This search concerns SiGe (P3m1). We want the pressure at which its mean nearest-neighbour distance is 2.35 Å, within 0.01 Å. All runs use PBEsol in GPAW. Pick the setting from this list: 0, 1, 2 and 4 GPa. Other values cannot be run.

Run 1 is at 0 GPa. We get 2.39 Å.
The current value is too high. Because pressure usually brings the atoms closer together, the next setting is 2 GPa. This run gives 2.37 Å.
From the last two runs, a straight line points to about 4.0 GPa. We use 4 GPa, the nearest available setting. The result is 2.35 Å.
That meets the target of 2.35 Å. No more runs are needed.